At which strain along [100] under uniaxial stress does the minimum direct gap of GeSnO4 (Cmmm) reach 2.25 eV, within 0.01 eV? Calculations with HSE06@PBE in GPAW 26.7.0 answer this. The structures come from an earlier relaxation with PBE. Runs can only be done at 0, +0.5, +1 and +1.5 %.

The first setting is 0 %, and it gives 2.34 eV. An end setting was tried first, and the value it gave lies above the target. The remaining candidates are therefore all on one side. +0.5 % is next and yields 2.31 eV. Drawing a straight line through the last two results puts the target near +1.50 %. The next run is at +1.5 %, the nearest setting available, and gives 2.25 eV. That lies within the tolerance around the target of 2.25 eV. The search stops here.